Finding the biaxial strain in the (0001) plane that gives Al2SeS (P3m1) a chosen density

The question here is which biaxial strain in the (0001) plane brings the density of Al2SeS (P3m1) to 2.92 g/cm³ within 0.01 g/cm³. It is answered with PBE+D3(BJ) calculations in VASP. The choice is limited to 0, +1.5, +3 and +4.5 %, because runs were possible only at these settings.

A first run at 0 % results in 2.99 g/cm³. Up to this point the value was too high. It is known that stretching a crystal usually lowers its density, so the search moved to +1.5 % and obtained 2.92 g/cm³. The difference from the target is within the tolerance, and the search was complete after two runs.